Aim: the pressure that brings the volume per atom of Ba2TiSnO6 (Fm-3m) to 12.943 Å³, within 0.030 Å³. Method: rigid-ion Morse in LAMMPS. My calculations are restricted to the settings 0, 3, 6 and 9 GPa, so I cannot evaluate any value in between.

At 0 GPa, the first calculation yields 13.400 Å³.

The last run left the value too high. Given that pressure lowers the volume per atom, the next setting should be 6 GPa. With it I get 12.941 Å³.

That meets the target of 12.943 Å³ within the tolerance, and the search ends after two runs.